Task: find the biaxial strain in the (001) plane at which the in-plane stress of PtSn4 (Ccce) reached -1.1 GPa, within 0.2 GPa. Calculations were run with MACE-MPA-0 in MACE. We could run the calculations at -2, -1, +1 and +2 %, and at no other settings.

Started at -2 %. Result: -2.3 GPa. Result too low. Because more stretching needs more tensile stress, the search moved to +1 %, which returned 1.0 GPa. Fitting a straight line to the last two runs gave about -0.9 %. The closest setting on hand, -1 %, was run next and gave -1.1 GPa. The result lay within the tolerance, so the search stopped there.

The table below records every run, in the order in which it was carried out.

```
strain (%)  in-plane stress (GPa)
-2                           -2.3
1                             1.0
-1                           -1.1
```